## Finding the biaxial strain in the (001) plane at which LaAlO3 (cubic perovskite) reaches a target minimum direct gap

At which biaxial strain in the (001) plane does the minimum direct gap of LaAlO3 (cubic perovskite) reach 3.222 eV, within 0.020 eV? This question is answered by calculations with LDA in GPAW. Runs are available at 0, +0.75, +1.5 and +2.25 % and at no other settings.

The first run, at 0 %, gives 3.546 eV. An initial value above the target, obtained at the limit of the range, left settings on only one side to try. Next was +1.5 %: 3.333 eV.

According to a straight line through the last two points, the target lies at roughly +2.28 %. At +2.25 %, the nearest available setting, the value is 3.229 eV. This result lies within the tolerance of the target, and the search ends here.